Pressure required for a target lattice parameter b in H4C9N2O (C2/m)

Calculations with rVV10 in the unnamed plane-wave code determine the pressure at which H4C9N2O (C2/m) has a lattice parameter b of 15.7699 Å, to within 0.0200 Å. Runs are available only at 0, 1, 2 and 4 GPa.

Starting at 0 GPa, the calculation gives 15.9512 Å. Current result: too high. Because pressure usually shortens the lattice parameters, the search moves to 2 GPa. Result: 15.7594 Å. The target is 15.7699 Å, and this result is within tolerance. The search ends after two runs.